# TiSiC2 (P-4m2): choosing the biaxial strain in the (110) plane to reach a target mean nearest-neighbour distance

This section describes a search: at which biaxial strain in the (110) plane does the mean nearest-neighbour distance of TiSiC2 (P-4m2) come to 1.933 Å, within 0.001 Å? The calculations were done with PBEsol, using VASP. We can run the calculation at -2, -1, 0, +1 and +2 %, and at no other setting.

The search begins at 0 %, with a result of 1.937 Å. The result so far is too high, and stretching a crystal usually moves its atoms apart. On that basis the search continues with -1 %, which returns 1.933 Å. That is close enough to the target of 1.933 Å, and the search stops after two runs.